Calculations with PBE, run in GPAW 26.7.0, are used to find the biaxial strain in the (0001) plane that brings the volume per atom of Nb4BPTe2 (P-3m1) to 18.346 Å³, allowing 0.020 Å³ either way. Any answer has to come from a short list, since runs are available at -1.5, -0.75, 0, +0.75 and +1.5 % and nowhere in between.

A first calculation at +0.75 % comes out at 18.233 Å³. Because stretching a crystal usually gives it more volume, a value that is too low points towards +1.5 %. Running that setting yields 18.353 Å³. The result is within the tolerance, so the search finishes after two runs. To hit 18.346 Å³ exactly, interpolation between the runs suggests a setting of about +1.456 %.